# Tuning the volume per atom of Ga2In2GeO8 (C2/m) by biaxial strain in the (001) plane

This search concerned the biaxial strain in the (001) plane needed for Ga2In2GeO8 (C2/m) to reach a volume per atom of 12.36 Å³, within 0.02 Å³. The volume per atom was calculated with r2SCAN, using VASP. Runs were possible at -3, -2, -1 and 0 % and at no intermediate or further settings.

Starting at 0 %, the first result was 12.51 Å³. Because stretching a crystal usually gives it more volume, and the value obtained so far was too high, the appropriate next setting was -1 %. It gave 12.37 Å³. This met the target within the tolerance, which concluded the search.